Matching the effective electron mass of Ti2ZnGeO6 (R3) to a target by changing the biaxial strain in the (0001) plane

We search for the biaxial strain in the (0001) plane that brings the effective electron mass of Ti2ZnGeO6 (R3) to 1.55 mₑ ± 0.02 mₑ. All runs use PBEsol in VASP 6.6.1. All structures had first been relaxed using r2SCAN. Only the settings -3, -2, -1 and 0 % can be used.

A first calculation at −3 % yields 1.47 mₑ.

The first run used a setting at one end of the range. Its result was too low. Only settings on one side remain, so the next run uses −1 %. It gives 1.77 mₑ.

A linear estimate from the last two runs puts the target near −2.5 %. We run at −2 %, the closest setting, and get 1.56 mₑ.

The target is met within the tolerance, and the search is complete.

The table below lists all runs in the order they were made.

| strain (%) | electron mass (mₑ) |
|---|---|
| −3 | 1.47 |
| −1 | 1.77 |
| −2 | 1.56 |